## A search among crystals that contain vanadium for a given formation energy

To find a crystal among 12 crystals that contain vanadium whose formation energy equals -0.4811 eV/atom within 0.0700 eV/atom, we calculated the formation energy candidate by candidate using PBEsol in VASP 6.6.1.

The candidates and their mean nearest-neighbour distance, taken from earlier calculations, are summarised in the following table.

| candidate | mean nearest-neighbour distance (Å) |
|---|---|
| TiVC2 (P4/mmm) | 2.0982 |
| VCo2PtSi2 (P2_1/m) | 2.3240 |
| VCr2O6 (Cmmm) | 1.8830 |
| TiTa2VC4 (P2/m) | 2.1502 |
| VBeN2 (P6_3/mmc) | 1.9385 |
| NbVMo2 (P2/m) | 2.6693 |
| TiVSi2 (Immm) | 2.5178 |
| TiV2MoN4 (P3m1) | 2.0758 |
| ZrVRe (Imma) | 2.7417 |
| Cs2LiVS4 (Fddd) | 2.5169 |
| ZrV3Si8 (C222) | 2.5051 |
| Zr2HfVO8 (C222) | 1.9867 |

Since earlier results for crystals that contain vanadium show that a higher formation energy is mostly found where the mean nearest-neighbour distance is larger, the search was directed accordingly. The initial calculation, for TiTa2VC4, gives -0.7028 eV/atom. The value falls short of the target, and we therefore selected VCo2PtSi2, whose mean nearest-neighbour distance of 2.3240 Å is larger. Its calculation gives -0.6241 eV/atom. Going by a linear estimate through the last two results, the target lies at a mean nearest-neighbour distance near 2.6398 Å. Among the remaining crystals, NbVMo2 is closest with 2.6693 Å, and it gives -0.0721 eV/atom. A straight line through the last two results puts the target at a mean nearest-neighbour distance of about 2.4135 Å. Of those left, ZrV3Si8 comes nearest (2.5051 Å), and it gives -0.5291 eV/atom. With agreement within the tolerance, this crystal is the one sought, found after four runs.